Which of 12 films that contain indium has a surface energy of 0.771 J/m², within 0.020 J/m²? To answer this, the surface energy is computed for each candidate in turn, with SevenNet-l3i5 in SevenNet 0.13.0. The mean nearest-neighbour distance of each candidate, known from earlier calculations, is listed in the following table.

```
candidate,crystal structure,film,mean nearest-neighbour distance (Å)
InN(001),rock salt,9.3 Å,2.316
GaIn4As5(11-20),R3m,6.4 Å,2.612
GaIn2As2N(100),Imm2,3.9 Å,2.123
In4P3N(11-20),R3m,4.1 Å,2.344
InSn(010),C2/m,8.2 Å,3.148
In3AsP2(11-20),P3m1,4.2 Å,2.550
AlGaInP3(110),C222_1,5.3 Å,2.396
ScInO3(0001),R-3,9.6 Å,2.082
ScGa2InO6(10-10),P-3m1,5.7 Å,1.961
In3Pd2(0001),P-3m1,16.9 Å,2.776
InCuTe2(110),I-42d,8.9 Å,2.623
AlIn2As3(11-20),P3m1,4.3 Å,2.559
```

For films that contain indium, a larger mean nearest-neighbour distance has in earlier results usually been accompanied by a lower surface energy. The next candidate was selected accordingly.

1. For the first candidate, InCuTe2(110), the surface energy comes out as 0.260 J/m².
2. The value falls short of the target. The next candidate therefore has a smaller mean nearest-neighbour distance: ScGa2InO6(10-10), at 1.961 Å, which gives 0.768 J/m².

This crystal is therefore the one sought.